We ask at which share of Ge replaced by Si the formation energy of GeSn (Imm2) reaches 0.169 eV/atom, within 0.005 eV/atom, and answer this with PBE calculations in CP2K. It should be kept in mind that the calculations were restricted to 0, 25, 50, 75 and 100 %.

The first run, at 50 %, gives 0.127 eV/atom.

This is too low, and a single run does not show which way to go, so a second run is made at 75 %. It gives 0.151 eV/atom.

From a linear estimate based on the last two runs, the target should lie near 94 %. A run at the nearest available setting, 100 %, gives 0.171 eV/atom.

With the result now inside the tolerance, the search ends. It required three runs in all.